Which of 11 crystals that contain indium has a band gap of 8.291 eV, within 0.200 eV? The band gap is calculated with DD-RSH-CAM in VASP 6.6.1, one candidate at a time. Before these calculations, all structures had been relaxed with HSE06.

For all candidates the mean atomic mass is known beforehand:

```json
[
  {"candidate": "InBr", "structure": "Cmcm", "mean atomic mass (u)": 97.4},
  {"candidate": "Na2InH4IO4", "structure": "P4/nmm", "mean atomic mass (u)": 29.6},
  {"candidate": "Na2InH4BrO4", "structure": "P4/nmm", "mean atomic mass (u)": 25.7},
  {"candidate": "InI", "structure": "Cmcm", "mean atomic mass (u)": 120.9},
  {"candidate": "In2Ge2O7", "structure": "C2/m", "mean atomic mass (u)": 44.3},
  {"candidate": "In2O3", "structure": "R-3c", "mean atomic mass (u)": 55.5},
  {"candidate": "InCl", "structure": "Cmcm", "mean atomic mass (u)": 75.1},
  {"candidate": "Na2InH4O4F", "structure": "P4/nmm", "mean atomic mass (u)": 20.7},
  {"candidate": "AgInTe2", "structure": "I-42d", "mean atomic mass (u)": 119.5},
  {"candidate": "Na2InH4ClO4", "structure": "P4/nmm", "mean atomic mass (u)": 22.0},
  {"candidate": "In2S3", "structure": "R-3c", "mean atomic mass (u)": 65.2}
]
```

In earlier results for crystals that contain indium, mean atomic mass and band gap mostly move in opposite directions, a higher mean atomic mass coming with lower values of band gap. The next candidate is chosen accordingly.

The first candidate is Na2InH4BrO4, with a band gap of 6.961 eV.

That is too low, so a crystal with a lower mean atomic mass comes next: Na2InH4O4F, with 20.7 u. It gives 8.398 eV.

Being close enough to 8.291 eV, this crystal ends the search.